**Finding the biaxial strain in the (100) plane that gives ZrHf3O8 (P-4m2) a chosen volume per atom**

For ZrHf3O8 (P-4m2), the aim is a volume per atom of 11.13 Å³, within 0.02 Å³. The biaxial strain in the (100) plane is varied, and each setting is calculated with PBEsol in VASP. Runs can be carried out at 0, +1, +2 and +3 %, and at no other setting.

A first run at 0 % gives 10.87 Å³. The value so far is too low. It is known that stretching a crystal usually gives it more volume. The next run therefore uses +1 %, which gives 11.00 Å³. A linear estimate based on the two most recent runs gives about +2.0 %. The nearest setting available is +2 %, and the result there is 11.13 Å³. With this value the target is reached within the tolerance. The search is complete.

The table below lists all runs described above. They appear in the order in which they were made.

```
strain (%),volume per atom (Å³)
0,10.87
1,11.00
2,11.13
```